The target is a band gap of 4.137 eV with a tolerance of 0.100 eV, among 10 crystals of three elements. Calculations use HSE06@PBE in GPAW 26.7.0, one candidate at a time. Before these calculations, the structures were relaxed with LDA.

Known values of mean atomic mass for all candidates:

| candidate | mean atomic mass (u) |
|---|---|
| ZrSi5C6 (P3m1) | 25 |
| CdPbSe2 (R3m) | 119 |
| Li2Si2O5 (Ccc2) | 17 |
| Cs2SnCl6 (Fm-3m) | 66 |
| B2SbP (P-4m2) | 44 |
| MgPbS2 (R3m) | 74 |
| CaZnO2 (P-4m2) | 34 |
| LaAgO2 (R-3m) | 70 |
| MgGeN2 (Pna2_1) | 31 |
| MgSiAs2 (Pna2_1) | 51 |

Among crystals of three elements, a higher mean atomic mass has mostly gone with a smaller band gap in earlier results, and the search uses this.

The first calculation, for MgSiAs2, gives a band gap of 2.056 eV. To raise the value, the next choice has a lower mean atomic mass: Li2Si2O5, with 17 u, giving 7.238 eV. A straight line through the last two results puts the target at a mean atomic mass of about 37 u. Of the remaining candidates, CaZnO2 comes nearest (34 u) and gives 3.587 eV. A linear estimate from the last two results places the target near a mean atomic mass of 31 u. The closest candidate left is MgGeN2, at 31 u, which yields 4.300 eV. The search is complete without a hit. Its guiding rule, applied to the results, places the mean atomic mass of the wanted crystal between 31 u and 34 u. All untried candidates fall outside this window. The closest value, 4.300 eV, was found for MgGeN2.